Among 9 crystals that contain hafnium, we looked for a crystal whose formation energy came to -0.62 eV/atom, to within 0.10 eV/atom, running LDA in GPAW 26.7.0 for one candidate at a time. The table below gave the mean nearest-neighbour distance for every candidate, taken from earlier calculations.

```
candidate    structure  mean nearest-neighbour distance (Å)
Hf2CS2          I4/mmm                                2.346
Hf4Nb            P-3m1                                2.950
Zr3HfPb4S12         Pm                                2.548
Hf4BC3           Pm-3m                                2.308
ZrHfO4           P-4m2                                2.054
ZrHf3O8          P-43m                                2.068
HfSi2             Fddd                                2.606
Hf2TiC3          P-3m1                                2.229
HfWC2             R-3m                                2.195
```

Earlier results for crystals that contain hafnium showed that those with a larger mean nearest-neighbour distance mostly had a higher formation energy. We used that to guide the choice. The search began with ZrHfO4, at -3.87 eV/atom. Since the result was below the target, we moved to a larger mean nearest-neighbour distance and took Zr3HfPb4S12 (2.548 Å), which gave -1.27 eV/atom. Going by a straight line through the two latest results, we wanted a mean nearest-neighbour distance near 2.671 Å. That pointed to HfSi2, with 2.606 Å, which gave -0.61 eV/atom. That result met the target, and we were done after three runs.